I searched 11 crystals that contain copper for one with a minimum optical phonon frequency of 85.38 cm⁻¹, allowing 3.00 cm⁻¹ either way. The minimum optical phonon frequency of each candidate came from a separate PET-OMAD-S calculation in UPET.

Previous calculations provide the volume per atom of all candidates, as follows:

```
candidate,volume per atom (Å³)
GaCu2BS4 (I-4),15.93
LiZnCu2 (Heusler),12.06
CuGe4Te2Se3 (R3m),21.78
Cu3Au3Sn5Bi (P3m1),20.78
SrCuSeF (P4/nmm),17.55
CuBS2 (I-42d),13.75
Ba2CuIO2 (R-3m),27.06
ZnCuAgSiS4 (I-4),18.82
Cu2AuSn3 (C2/m),19.65
AlCu2Ag (R3m),13.43
AlCuTe2 (I-42d),26.98
```

Earlier results for crystals that contain copper show that those with a larger volume per atom mostly have a lower minimum optical phonon frequency. That gives a sensible way to choose which candidate to try.

1. The search begins with AlCuTe2. Its minimum optical phonon frequency is 48.55 cm⁻¹.
2. Too low, so the next choice is a crystal whose volume per atom is smaller. That is Cu3Au3Sn5Bi, at 20.78 Å³, and it comes out at 33.13 cm⁻¹.
3. This time the rule of thumb failed: Cu3Au3Sn5Bi ended up further from the target. Clearly there is more to it than the volume per atom, but the search continues. Since the value falls short, the next candidate is LiZnCu2, whose volume per atom of 12.06 Å³ is smaller. The result is 130.64 cm⁻¹.
4. From a linear estimate based on the last two results, a volume per atom of about 16.11 Å³ is needed. Among the remaining crystals GaCu2BS4, at 15.93 Å³, is nearest to that. It gives 84.78 cm⁻¹.

That is close enough to 85.38 cm⁻¹, so the search stops with this crystal.